Picking a crystal by density from among crystals of space group Cm

We have 11 crystals of space group Cm, and we want the one whose density comes to 5.6 g/cm³, give or take 0.1 g/cm³. Each candidate gets its own r2SCAN calculation in VASP.

Here is the mean atomic mass of each candidate, known before the search starts.

```
candidate     mean atomic mass (u)
Ga8AsP7                         53
Al3Ga3Sb2As4                    69
Zr3Ti3C2N4                      41
Al2GaIn5N8                      51
TaW3Si5                         97
Si5PbC6                         35
Zn3SeS2                         57
Al4Ga3InN8                      34
MgZnS2                          38
Ti3N2O3                         27
HgCdSe2                        118
```

To choose the next candidate, we lean on earlier results for crystals of space group Cm, which show that those with a higher mean atomic mass mostly have a higher density.

Our first choice is MgZnS2, and we get 3.0 g/cm³. This is below the target. The next crystal is Al3Ga3Sb2As4, whose mean atomic mass of 69 u is higher. It gives 4.6 g/cm³. The linear estimate from the last two results is a mean atomic mass of about 88 u. We take TaW3Si5 (97 u), the closest one left, and get 11.1 g/cm³. After three runs, the picture is this. Based on our results and the rule behind the search, the wanted crystal should have a mean atomic mass between 69 u and 97 u. When we check the untried candidates, not one of them has a mean atomic mass in that interval. So we close the search without finding it. For reference, the closest value we saw was Al3Ga3Sb2As4's, 4.6 g/cm³.